### Which biaxial strain in the (0001) plane gives ScVAs2 (R-3m) the right maximum atomic spin moment

Here we're looking for the biaxial strain in the (0001) plane that gives ScVAs2 (R-3m) a maximum atomic spin moment of 1.77 μB, within 0.01 μB. The calculations are done with PBE in SIESTA. Before any of this, the crystal structures were relaxed using PBEsol. Keep in mind that the choices are -1.6, -0.8, 0, +0.8 and +1.6 %. We can't do a run at any other setting.

The first run, at 0 %, gives 1.84 μB.
That's too high, and from one run we can't tell which way to go, so we try -1.6 %. It gives 1.77 μB.
That lands inside the tolerance around the target of 1.77 μB, so we stop.